# Carbon-doped crystals: locating a crystal with a chosen maximum gap near the Fermi level

We search 16 carbon-doped crystals for a maximum gap near the Fermi level of 1.969 eV. The tolerance is 0.100 eV. Candidates are calculated one after the other with PBE in GPAW. Known values of change in volume per atom from earlier calculations:

| candidate | crystal structure | defect | change in volume (%) |
|---|---|---|---|
| Al3Ga2InAs6 | Cm | C-doped, cell of 24 atoms | -4.94 |
| BN | wurtzite | C-doped, cell of 36 atoms | 0.81 |
| Pb2TeS | R-3m | C-doped, −1.5% biaxial strain in the (0001) plane, cell of 28 atoms | -2.48 |
| Li4Zn4As3P | P-43m | C-doped, cell of 48 atoms | -2.41 |
| Al4InAs2P3 | R3m | C-doped, cell of 30 atoms | -3.47 |
| AlN | wurtzite | C-doped, cell of 36 atoms | 0.97 |
| SiGe | P3m1 | C-doped, cell of 54 atoms | -2.34 |
| Y3BePS4 | P-43m | C-doped, cell of 36 atoms | -1.41 |
| BaSi6N8 | Imm2 | C-doped, cell of 30 atoms | 0.91 |
| Al4AsP3 | P-4m2 | C-doped, +1.5% biaxial strain in the (001) plane, cell of 32 atoms | -2.26 |
| BAs | zinc blende | C-doped, cell of 54 atoms | -0.31 |
| Ge5SnN8 | R-3m | C-doped, cell of 28 atoms | 0.91 |
| Si | diamond | C-doped, cell of 54 atoms | -2.18 |
| SiGeN2O | Cm | C-doped, cell of 30 atoms | 1.08 |
| GeS | R3m | C-doped, −3% biaxial strain in the (0001) plane, cell of 32 atoms | 1.04 |
| Si5Ge | P-3m1 | C-doped, cell of 36 atoms | -3.76 |

Earlier results for carbon-doped crystals show that a larger change in volume per atom mostly goes with a larger maximum gap near the Fermi level. This guides the choice.

1. The search begins with C-doped Al4InAs2P3, which gives 1.247 eV.
2. Since this is too low, a crystal with a larger change in volume per atom is taken next: C-doped Al4AsP3, with a change in volume per atom of -2.26 %, which gives 1.215 eV.
3. Against expectation, C-doped Al4AsP3 moved the result away from the target. Change in volume per atom is only part of the picture. The search continues. Since the value is too low, we try C-doped Y3BePS4. Its change in volume per atom of -1.41 % is larger. The result is 1.277 eV.
4. Since the value is too low, we try C-doped BAs. Its change in volume per atom of -0.31 % is larger. The result is 0.639 eV.
5. The value for C-doped BAs moved away from the target. Thus change in volume per atom is not the only factor. We go on. Since the value is too low, we try C-doped GeS. Its change in volume per atom of 1.04 % is larger. The result is 0.686 eV.
6. Below the target, the search moves to a larger change in volume per atom and takes C-doped SiGeN2O (1.08 %). This gives 1.997 eV.

This is the crystal sought. In total, six runs were made.